### Selecting a crystal with a target surface energy from films with (11-20) faces

The aim is to identify, among 11 films with (11-20) faces, one with a surface energy of 1.455 J/m² within 0.080 J/m², and to this end the candidates are calculated one at a time with r2SCAN in the unnamed code. Previous calculations supply the mean nearest-neighbour distance of all candidates considered here, which are listed in the following table.

```
candidate         crystal structure   film  mean nearest-neighbour distance (Å)
La2CoCuO6(11-20)                R-3  5.5 Å                                 1.94
Ti2CS(11-20)               P6_3/mmc  6.3 Å                                 2.15
ZnMoN2(11-20)              P6_3/mmc  5.8 Å                                 1.91
In2AsN(11-20)                  P3m1  7.7 Å                                 2.24
InCdSbS(11-20)                  R3m  4.4 Å                                 2.56
Mg2ZnO3(11-20)                P-3m1  4.5 Å                                 2.03
HgZnTe2(11-20)                  R3m  4.4 Å                                 2.63
ScInN2(11-20)                  P3m1  5.3 Å                                 2.05
Zr2S(11-20)               CdI2 type  3.5 Å                                 2.58
MgTiO3(11-20)                   R3c  5.1 Å                                 1.85
In5P3N2(11-20)                  R3m  5.8 Å                                 2.28
```

Earlier results for films with (11-20) faces show that those with a larger mean nearest-neighbour distance mostly have a lower surface energy, and this trend guides the choice of candidates. The search begins with InCdSbS(11-20), whose surface energy comes out as 0.296 J/m². This falls short of the target, and the search therefore turns to a crystal with a smaller mean nearest-neighbour distance, namely In2AsN(11-20) (2.24 Å). Its result is 0.276 J/m². Against the rule of thumb, In2AsN(11-20) takes the value further from the target, so the mean nearest-neighbour distance evidently does not decide the outcome on its own. The search goes on from here. With the value too low, the next choice is MgTiO3(11-20), which has a smaller mean nearest-neighbour distance of 1.85 Å and gives 1.414 J/m². This crystal is therefore the one that was sought, and the search ends here.